For YbH2 (Pnma), we are looking for the thickness of a film with (110) faces that gives an ionisation energy of 4.440 eV within 0.020 eV. Each run is a PBEsol calculation in VASP 6.6.1. Only 4.4, 5.9, 7.4 and 8.9 Å are open to us as settings for the runs.

We started at 7.4 Å and got 4.639 eV.

That is too high, and one run doesn't tell us which way to go, so we tried 4.4 Å next. It gives 4.373 eV.

Between 4.4 Å and 7.4 Å the value crosses the target, so 5.9 Å was next. It gives 4.437 eV.

This is close enough to the target of 4.440 eV, and we stop after three runs.